### Screening crystals that contain arsenic for a chosen value of the density

The question here is which of 16 crystals that contain arsenic has a density of 5.573 g/cm³, within 0.070 g/cm³. The density is calculated for one candidate at a time with r2SCAN+D3(BJ) in the unnamed plane-wave code.

For all candidates, the known mean atomic mass is given in the following table.

| candidate | structure | mean atomic mass (u) |
|---|---|---|
| SbAs5Te7Se2 | P3m1 | 103 |
| As2Se3 | P2_1/c | 77 |
| Ga3AsP2 | P3m1 | 58 |
| BAs | zinc blende | 43 |
| AlGa2As3 | P3m1 | 65 |
| AsPTe3 | C2/m | 98 |
| AlGaInAs3 | Imm2 | 73 |
| In3SbAsP | Pmm2 | 95 |
| Al2In2BiAs3 | Amm2 | 90 |
| AlGa2In3As6 | C2 | 80 |
| AsTeI | P3m1 | 110 |
| GaInSbAs | Cm | 95 |
| GaAsTeSe2 | R3m | 86 |
| Al4AsP3 | Cm | 34 |
| MgAs2O6 | C2/m | 30 |
| In7As6P | R3 | 92 |

Within crystals that contain arsenic, earlier results show that the density is mostly higher where the mean atomic mass is higher. This tendency guides the selection. With AlGaInAs3 as the first candidate, the result is 4.980 g/cm³. Since the value is too low, a crystal with a higher mean atomic mass is chosen next. This is Al2In2BiAs3, with 90 u, and it gives 5.453 g/cm³. Too low a result points to a higher mean atomic mass, and In7As6P, at 92 u, is calculated next, yielding 5.504 g/cm³. This crystal is therefore the one that was sought.